Finding a target Drude plasma energy among crystals that contain titanium

Target: a Drude plasma energy of 6.120 eV, tolerance 0.100 eV, among 15 crystals that contain titanium. The calculations use PBE in VASP and treat one candidate at a time. Earlier calculations give the Fermi velocity of each candidate:

```
candidate	mean Fermi velocity (×10⁵ m/s)
TiMoN (R3m)	3.654
TiCuRuW (P4mm)	3.631
Ti2AlCo (P4/mmm)	1.913
TiCrC (P3m1)	1.750
TiGaCoNi (P4mm)	2.631
TiCoRuW (P4mm)	3.334
TiPd2 (I4/mmm)	3.165
TiVC2 (P4/mmm)	4.261
TiTaMo2 (P2/m)	3.861
TiCoCu2 (Pmmm)	3.176
TiMoGe (R3m)	2.999
TiTaMo2 (P4/mmm)	4.370
TiTaRu2 (Heusler)	3.353
TiNbAl2 (R-3m)	2.876
TiAlNiCu (P4mm)	3.582
```

For crystals that contain titanium, earlier results link a higher Fermi velocity to a higher Drude plasma energy in most cases. The search uses this to pick candidates.

The candidate TiCrC goes first and gives 2.644 eV. The result falls short of the target. We move to a higher Fermi velocity and pick TiTaMo2 (P2/m) (3.861 ×10⁵ m/s), which gives 6.576 eV. By a straight line through the last two results, the target lies near a Fermi velocity of 3.616 ×10⁵ m/s. Closest among those left is TiCuRuW with 3.631 ×10⁵ m/s, and it gives 3.537 eV. A linear estimate points to a Fermi velocity of roughly 3.826 ×10⁵ m/s. The closest remaining candidate is TiMoN, with 3.654 ×10⁵ m/s. It yields 4.175 eV. The search ends without a match. The results so far and the search rule place the wanted crystal at a Fermi velocity between 3.654 ×10⁵ m/s and 3.861 ×10⁵ m/s, but no untried candidate falls in that range. The closest result is that of TiTaMo2 (P2/m), at 6.576 eV.